Locating the strain along [111] under uniaxial stress at which TiN (rock salt) attains a prescribed volume per atom

We ask what strain along [111] under uniaxial stress brings the volume per atom of TiN (rock salt) to 9.341 Å³, allowing a deviation of 0.004 Å³. The answer is sought through calculations with PET-OMAD-S in UPET. It should be kept in mind that the available settings are restricted to 0, +0.8, +1.6 and +2.4 %, and no calculation can be performed between or beyond them.

Starting at 0 %, one obtains 9.280 Å³.

It is known that stretching a crystal usually gives it more volume. With the current value too low, this fixes the side on which the search must continue, and the run with +1.6 % returned 9.339 Å³. This meets the target 9.341 Å³ within the tolerance, which concludes the search after two runs.